This search looked for a crystal among 9 crystals that contain chlorine whose band gap was 6.892 eV to within 0.100 eV. Each candidate was calculated separately with HSE06@PBE in GPAW. The geometries had been relaxed with a different method, rev-vdW-DF2, prior to these calculations. The candidates and their known mean atomic mass were as follows.

| candidate | structure | mean atomic mass (u) |
|---|---|---|
| InAgBrCl | Amm2 | 84.5 |
| MgCl2 | CdI2 type | 31.7 |
| SrGeCl4 | P4/nmm | 50.3 |
| CdSnCl4 | C2/m | 62.2 |
| HfCdCl6 | R-3m | 63.0 |
| AgBiSeCl2 | Cmcm | 93.3 |
| PtBrCl | Cc | 103.5 |
| BaGeCl4 | P4/nmm | 58.6 |
| WCl2O2 | Pmc2_1 | 57.3 |

The choice was guided by earlier results for crystals that contain chlorine: in most of them, a higher mean atomic mass came with a smaller band gap. The search began with WCl2O2, whose band gap came out as 3.267 eV. To bring the value up toward the target, MgCl2 was taken next for its lower mean atomic mass of 31.7 u. The result was 6.851 eV. MgCl2 met the target with 6.851 eV, after two runs.